The search concerns 10 crystals of space group P2 that contain oxygen, and the goal is a shear modulus of 85 GPa, within 3 GPa. With PET-OMAD-S in UPET, the candidates are calculated one at a time.

For every candidate the volume per atom is already known from earlier calculations. The table below collects these values.

| candidate | volume per atom (Å³) |
|---|---|
| TaAl2PO8 | 9.0 |
| ZnCdW2O8 | 11.8 |
| TaAl2BiO8 | 10.4 |
| CdHgW2O8 | 12.8 |
| YScTa2O8 | 12.0 |
| CaZnW2O8 | 11.9 |
| TaVAl2O8 | 9.6 |
| LiAlW2O8 | 10.3 |
| MgZnW2O8 | 11.0 |
| TaAl2SbO8 | 10.1 |

Earlier results for crystals of space group P2 that contain oxygen show that those with a larger volume per atom mostly have a lower shear modulus. This trend guides the choice of candidates.

For TaAl2PO8, the first candidate, the calculation gives 112 GPa.

This is too high, so a crystal with a larger volume per atom comes next: TaAl2SbO8, with 10.1 Å³. It gives 105 GPa.

The result lies above the target. The next candidate therefore has a larger volume per atom, namely MgZnW2O8 at 11.0 Å³, and gives 57 GPa.

A linear estimate from the two latest results places the target near a volume per atom of 10.5 Å³. Among the remaining candidates, TaAl2BiO8 (10.4 Å³) is closest, and its result is 87 GPa.

Here the target of 85 GPa is met, and the crystal in question has been found after four runs.